Which of the crystals that contain germanium has the wanted mean nearest-neighbour distance?

Task: among 17 crystals that contain germanium, find one with a mean nearest-neighbour distance of 2.5320 Å, within 0.0400 Å. Each candidate is calculated separately with PBEsol in CP2K.

Below, the known mean atomic mass of each candidate is listed:

| candidate | structure | mean atomic mass (u) |
|---|---|---|
| TiGeO3 | cubic perovskite | 34 |
| Ge2SnPb | Pmm2 | 118 |
| TiTaSiGe | Pmn2_1 | 82 |
| BaGeO3 | cubic perovskite | 52 |
| BaSr2CdSiGe4 | Cm | 83 |
| Mg2SiGeO6 | R3 | 25 |
| Zr4Ni7Ge6 | Im-3m | 71 |
| LaGePb | P-6m2 | 140 |
| Ge3SnO8 | C2/m | 39 |
| ZrSi4Ge4C | R3m | 51 |
| Ge3Sn3N8 | C2 | 49 |
| Si3Ge4Sn | I-42m | 62 |
| Ge9Sn2C | Cm | 75 |
| TiSi2GeO8 | Imm2 | 25 |
| GeSn | P2/c | 96 |
| Si3Ge5SnPb | P1 | 77 |
| VGe3 | Pm-3n | 67 |

Earlier results for crystals that contain germanium show that those with a higher mean atomic mass mostly have a larger mean nearest-neighbour distance, and this guides the choice. The search begins with LaGePb, whose mean nearest-neighbour distance is 3.0417 Å. Too high. A lower mean atomic mass is needed, so GeSn (96 u) is next, giving 2.7844 Å. Taking a straight line through the last two points, the target falls at a mean atomic mass of about 53 u. Nearest among the rest is BaGeO3 at 52 u, giving 2.1366 Å. The last two results, joined by a straight line, point to a mean atomic mass of about 79 u. Of those left, Si3Ge5SnPb with 77 u is nearest. It yields 2.4836 Å. Next, a linear estimate from the last two results gives a mean atomic mass of about 80 u, so TiTaSiGe (82 u) is calculated. It gives 2.5703 Å. TiTaSiGe meets the target of 2.5320 Å with 2.5703 Å, after five runs.